The search covers 14 crystals that contain tellurium and looks for a minimum direct gap of 1.0 eV within 0.1 eV. Each candidate is calculated in turn with G0W0@PBE in VASP 6.6.1. The structures were relaxed beforehand with PBEsol.

The mean atomic mass is available for all candidates beforehand:

| candidate | structure | mean atomic mass (u) |
|---|---|---|
| Mg4TeSeS2 | P3m1 | 45.99 |
| ZnCd2Te2Se | P3m1 | 104.06 |
| RbTe | Pbam | 106.53 |
| MgPbTeSe | P3m1 | 109.52 |
| BeTe | wurtzite | 68.31 |
| Ge2TeSe | R-3m | 87.96 |
| TiRuTe | half-Heusler | 92.18 |
| Ca4Te3Se | Pm-3m | 77.76 |
| Na2YTe2F | Cmmm | 68.18 |
| Li2Te | antifluorite | 47.16 |
| Zn3Te2Se | I-4m2 | 88.39 |
| Na2Li2TeSe | R3m | 44.41 |
| HgTe | P3_221 | 164.09 |
| BaTiTe3 | P3m1 | 113.60 |

Among crystals that contain tellurium, earlier results show that a higher mean atomic mass mostly goes with a smaller minimum direct gap. This guides the choice of candidates.

BeTe comes first and gives 3.8 eV. Too high. A candidate with a higher mean atomic mass is next, BaTiTe3 (113.60 u), which gives 0.9 eV. The search stops here, since this crystal matches 1.0 eV.